The aim is a band gap of 5.74 eV for MgCl2 (R-3m), within 0.02 eV, by changing the number of layers. Each setting was calculated with PBE+D3(BJ), using VASP 6.6.1. One thing to be aware of is that the setting cannot be varied freely. Runs are possible at 1, 2, 3 and 4 layers and at no other values.

Starting at 1 layer, the value is 6.08 eV. Starting at an extreme setting has a useful consequence here: the value was too high, so every remaining candidate lies on the same side. The next run used 2 layers and returned 5.94 eV.

The direction was right and the step too small, so the next run goes further, to 4 layers, with the result 5.73 eV. That is close enough to 5.74 eV, so no further runs were needed.